Calculations with r2SCAN in VASP 6.6.1, one candidate at a time, are to find which of 11 crystals of three elements has a band gap of 2.452 eV within 0.100 eV.

The mean nearest-neighbour distance of each candidate, known from earlier calculations, is listed below.

| candidate | structure | mean nearest-neighbour distance (Å) |
|---|---|---|
| ZrTiO4 | Cmmm | 1.9923 |
| Zr3CN2 | P-6m2 | 2.2883 |
| CaY2Te4 | P2/m | 3.0791 |
| CdHg5S6 | P1 | 2.3940 |
| AlCuSe2 | P-4m2 | 2.4083 |
| MoSiAs | P4/nmm | 2.5618 |
| Li2GeTe3 | Imm2 | 2.6246 |
| LaPd2As2 | I4/mmm | 2.6896 |
| WMoO6 | P4cc | 1.8122 |
| LiAlO2 | P3m1 | 1.7668 |
| TiSi2O6 | C2 | 1.6402 |

Since earlier results for crystals of three elements mostly pair a larger mean nearest-neighbour distance with a smaller band gap, the search is steered accordingly.

The calculation for Zr3CN2, taken first, yields 0.000 eV. This result is too low, so a crystal with a smaller mean nearest-neighbour distance is taken next: TiSi2O6, with a mean nearest-neighbour distance of 1.6402 Å. It gives 4.773 eV. The last two results, joined by a straight line, point to a mean nearest-neighbour distance of about 1.9554 Å. Of the remaining crystals, ZrTiO4, with 1.9923 Å, is closest and gives 2.502 eV. This crystal is therefore the one sought, found after three runs.